To identify which of 11 crystals of space group P2/m has a density of 5.22 g/cm³, within 0.50 g/cm³, candidates are calculated singly with PET-MAD-S 1.6 in UPET. The candidates and their known mean atomic mass are as follows.

| candidate | mean atomic mass (u) |
|---|---|
| AlAg | 67.4 |
| GaInCu2O4 | 47.0 |
| Hf2TiNbN4 | 69.2 |
| YSc4InN6 | 39.0 |
| TaRe2Mo | 162.3 |
| ZrTi2MoC4 | 41.4 |
| Y6ScInN8 | 50.3 |
| AgAuPt2 | 173.8 |
| CaAl2C2 | 23.6 |
| Zr2TiN3 | 45.4 |
| AgAuB4C4 | 39.6 |

The choice of candidates follows a trend seen in earlier results for crystals of space group P2/m, where a higher mean atomic mass mostly goes with a higher density.

First, TaRe2Mo is calculated. Its density is 17.23 g/cm³. Since the value exceeds the target, a crystal with a lower mean atomic mass is chosen next. This is YSc4InN6, at 39.0 u, which gives 5.36 g/cm³. The search ends here, since this crystal meets the target within the tolerance.